## Searching films with (10-10) faces for a wanted surface energy

Among 9 films with (10-10) faces, we looked for one with a surface energy of 0.7 J/m², within 0.1 J/m². The surface energy was calculated with PET-OMAD-S in UPET, candidate by candidate. Earlier calculations gave the mean nearest-neighbour distance of each candidate. The table lists them.

| candidate | crystal structure | film | mean nearest-neighbour distance (Å) |
|---|---|---|---|
| HfTaC2(10-10) | R-3m | 4.6 Å | 2.086 |
| MgZrN2(10-10) | R-3m | 3.7 Å | 2.023 |
| Li2MgZnAg4(10-10) | R-3m | 6.6 Å | 2.627 |
| ZrTa2C3(10-10) | P-3m1 | 5.5 Å | 2.038 |
| Pb6SeS5(10-10) | P-3m1 | 11.1 Å | 2.759 |
| HfNbC2(10-10) | R-3m | 5.5 Å | 2.068 |
| Zr2HfN3(10-10) | P-3m1 | 11.2 Å | 2.165 |
| AuPd(10-10) | R-3m | 4.1 Å | 2.695 |
| ZrHf(10-10) | R-3m | 6.3 Å | 2.981 |

We relied on a trend seen in films with (10-10) faces. Where the mean nearest-neighbour distance was larger, the surface energy was mostly lower. The next candidate was picked on that basis.

The first candidate was HfNbC2(10-10). Its surface energy came out as 3.8 J/m². That was too high. So a crystal with a larger mean nearest-neighbour distance came next: Pb6SeS5(10-10), with 2.759 Å. It gave 0.5 J/m². A linear estimate placed the target at a mean nearest-neighbour distance of about 2.717 Å. Among the remaining crystals, AuPd(10-10) was closest at 2.695 Å. It came out at 1.5 J/m². The target window for mean nearest-neighbour distance was set at 2.695 Å to 2.759 Å. It followed from the earlier results and the rule that guided the search. No candidate left untried had a mean nearest-neighbour distance inside it. The nearest value was Pb6SeS5(10-10)'s, 0.5 J/m². The search ended there.